# Maximum instantaneous d-shell moment across crystals of space group P4/mmm

Search among 11 crystals of space group P4/mmm for one with a maximum instantaneous d-shell moment of 1.024 μB, with a tolerance of 0.070 μB. The maximum instantaneous d-shell moment of each candidate is calculated in turn, with PBEsol+DMFT in w2dynamics 1.1.5 on the bands of Quantum ESPRESSO 7.5. Before these calculations, all crystal structures had been relaxed with r2SCAN. The DMFT results are for the paramagnetic state at 600 K. Earlier calculations already give the maximum lasting d-shell moment of every candidate, listed below.

| candidate | max. lasting moment of a d shell (μB) |
|---|---|
| CoAuSn4 | 0.16 |
| Pt2WMo | 0.13 |
| Cr5AlSi4 | 2.04 |
| MnAl2 | 1.29 |
| NiSiGe | 0.05 |
| MnIn2 | 3.11 |
| NiPt | 0.32 |
| RuSi2 | 0.05 |
| TiNbAl6 | 0.19 |
| NbAl5Ni4 | 0.07 |
| MnGa2 | 1.51 |

Guiding the choice: in earlier results for crystals of space group P4/mmm, those with a larger maximum lasting d-shell moment mostly had a larger maximum instantaneous d-shell moment.

1. MnIn2 is calculated first and gives 3.356 μB.
2. With the value too high, NiSiGe comes next for its smaller maximum lasting d-shell moment of 0.05 μB, and it gives 0.988 μB.

This is the crystal we were looking for, so the search stops here.